# A target transverse speed of sound among crystals of space group R3m

Among 13 crystals of space group R3m, we look for one with a transverse speed of sound of 3.108 km/s within 0.070 km/s, calculating the transverse speed of sound with SevenNet-0 in SevenNet for one candidate at a time.

The table below collects the mean nearest-neighbour distance of every candidate from earlier calculations.

| candidate | mean nearest-neighbour distance (Å) |
|---|---|
| Ti2CoRuSb2 | 2.586 |
| Al2Ga5SbAs6 | 2.490 |
| MgHgTeSe | 2.722 |
| In2AsP | 2.603 |
| Ge9Sn | 2.509 |
| YZnGaO4 | 2.010 |
| Al2AsP | 2.402 |
| Ga7As2P5 | 2.387 |
| AlGa3Cd4As4S4 | 2.439 |
| BaZrO2 | 2.199 |
| Ca2ClF3 | 2.382 |
| Ga2AsP | 2.404 |
| Hf2TiN2 | 2.206 |

For crystals of space group R3m, earlier results link a larger mean nearest-neighbour distance to a mostly lower transverse speed of sound, and the search relies on this link.

The first candidate is Ti2CoRuSb2, and its transverse speed of sound comes out as 1.937 km/s. This is too low, so we turn to a crystal with a smaller mean nearest-neighbour distance: Hf2TiN2, with 2.206 Å, which gives 2.121 km/s. The value falls short of the target, so we move to YZnGaO4, whose mean nearest-neighbour distance of 2.010 Å is smaller. It gives 3.095 km/s. The result matches the target within the tolerance, which identifies this crystal as the one sought.